Here we have 12 crystals of space group I4_1/amd, and we want the one whose volume per atom is 7.719 Å³, within 0.700 Å³. We'll compute volume per atom candidate by candidate with LDA in GPAW.

What we do know up front is the mean atomic mass of every candidate:

\begin{tabular}{lr}
\hline
candidate & mean atomic mass (u) \\
\hline
ScPO4 & 23.32 \\
LiScO2 & 20.97 \\
LuNbO4 & 55.31 \\
LiInO2 & 38.44 \\
V2N & 38.63 \\
LiAlO2 & 16.48 \\
LiGaO2 & 27.17 \\
Ti2N & 36.58 \\
LiAg & 57.41 \\
Ge2C & 52.42 \\
In & 114.82 \\
Sn & 118.71 \\
\hline
\end{tabular}

Looking at earlier results for crystals of space group I4_1/amd, we see that a higher mean atomic mass usually comes with a larger volume per atom. That tells us where to look. We start with V2N, and its volume per atom comes out at 10.191 Å³. Since the result is above the target, we pick ScPO4 with its lower mean atomic mass of 23.32 u. That gives 10.152 Å³. The value being too high, the search turns to LiAlO2, which has a lower mean atomic mass (16.48 u). Its calculated value is 7.680 Å³. That's within the tolerance of the target, so we have found our crystal.